## Screening crystals that contain oxygen to match a target effective electron mass

In this example we had 13 crystals that contain oxygen and wanted to find one with an effective electron mass of 0.90 mₑ, within 0.06 mₑ. We calculated the effective electron mass with mBJ in VASP 6.6.1, one candidate at a time. Before these calculations, the crystal structures had been relaxed with HSE06.

The following table shows the minimum direct gap for each candidate, taken from earlier calculations.

| candidate | minimum direct gap (eV) |
|---|---|
| CaGe2O5 (C2/c) | 4.78 |
| Ba3HfTi2O9 (P-3m1) | 3.34 |
| Li8TiSnO8 (Amm2) | 5.36 |
| BaPb3O4 (I4mm) | 3.19 |
| ZnO (rock salt) | 4.38 |
| LuScAs2O8 (I-4m2) | 5.19 |
| Mg5HgO6 (P-6m2) | 0.90 |
| CaPb2O5 (C2/c) | 1.58 |
| SrCaSn2O6 (P4/mmm) | 3.19 |
| Ag2HgSiTe3O (Cm) | 1.23 |
| CaTaNO2 (P4mm) | 3.50 |
| NbTlO4 (P2/c) | 3.41 |
| HfO2 (Pca2_1) | 6.23 |

Our choice was guided by earlier results for crystals that contain oxygen. In those, a larger minimum direct gap had mostly come with a larger effective electron mass.

We started with SrCaSn2O6. Its effective electron mass was 0.27 mₑ. The result was below the target. We therefore picked CaGe2O5, with a larger minimum direct gap of 4.78 eV, and got 0.43 mₑ. Too low. We moved to a crystal with a larger minimum direct gap and chose Li8TiSnO8, at 5.36 eV. Its result was 1.00 mₑ. We drew a straight line through the last two results. It reached the target at a minimum direct gap of about 5.26 eV, so we took LuScAs2O8, the closest remaining candidate at 5.19 eV. It gave 0.89 mₑ. Since this matched the target of 0.90 mₑ closely enough, we had found the crystal we wanted.